Substitution energy among tantalum-doped crystals

We search 12 tantalum-doped crystals for a substitution energy of -0.208 eV, within 0.050 eV. The calculations use PBEsol in VASP 6.6.1. One candidate is done at a time.

We start from known values. Earlier calculations give the following change in volume per atom for the candidates:

| candidate | crystal structure | defect | change in volume (%) |
|---|---|---|---|
| Hf2MoSiC4 | P3m1 | Ta-doped, cell of 32 atoms | -0.85 |
| WMoO6 | P4cc | Ta-doped, cell of 32 atoms | 4.38 |
| NbWSi3C5 | P3m1 | Ta-doped, cell of 40 atoms | 0.03 |
| ZrNbC2 | R-3m | Ta-doped, cell of 28 atoms | -0.03 |
| LiNbZnO4 | P4_122 | Ta-doped, cell of 28 atoms | 0.15 |
| Ti2AlC | P6_3/mmc | Ta-doped, cell of 32 atoms | 0.24 |
| NbC | I4/mmm | Ta-doped, −0.8% biaxial strain in the (001) plane, cell of 32 atoms | 0.00 |
| TiSnPb2O6 | P4mm | Ta-doped, cell of 40 atoms | 0.35 |
| SrTiO3 | cubic perovskite | Ta-doped, cell of 35 atoms | 1.62 |
| ScHf5 | P-62m | Ta-doped, cell of 36 atoms | -0.65 |
| Zr3HfN4 | Pm-3m | Ta-doped, cell of 32 atoms | -0.53 |
| WSi2 | I4/mmm | Ta-doped, cell of 27 atoms | 0.78 |

For tantalum-doped crystals, a larger change in volume per atom mostly goes with a lower substitution energy. We use this to pick the next candidate.

First candidate: Ta-doped Ti2AlC, giving 0.124 eV. The last result is too high. So a crystal with a larger change in volume per atom is next: Ta-doped WSi2, with 0.78 %. It gives -0.178 eV. The result is within the tolerance. The search ends with this crystal.